We look for the strain along [001] under uniaxial stress at which AlInAsP (Pmm2) has a minimum direct gap of 1.68 eV (to within 0.01 eV), using HSE06@PBE in GPAW. All structures had been relaxed with PBEsol before these calculations. Runs can be performed at -1.5, 0, +1.5 and +3 %, but not at any intermediate setting.

Our first run is at +1.5 % and gives 1.75 eV.

Too high so far. To see which way to move, we add a run at 0 %, giving 1.82 eV.

A linear estimate from the last two results points to about +3.0 %, so we run at +3 % and obtain 1.68 eV.

That result meets the target of 1.68 eV within the tolerance, and we stop after three runs.